The share of Si replaced by Ge required for a target longitudinal speed of sound in WSi2 (I4/mmm)

To locate the share of Si replaced by Ge that brings the longitudinal speed of sound of WSi2 (I4/mmm) to 5.79 km/s (tolerance 0.06 km/s), we carried out a series of PET-OMAD-S calculations with UPET 0.3.1. Calculations are available only at the following settings: 0, 25, 50, 75 and 100 %.

We began at 25 %, which yields 6.33 km/s.

This lies above the target. A second run at 75 %, needed to determine the direction of change, yields 5.76 km/s.

At 75 %, the result of 5.76 km/s lies within the tolerance, and the search ends after two runs.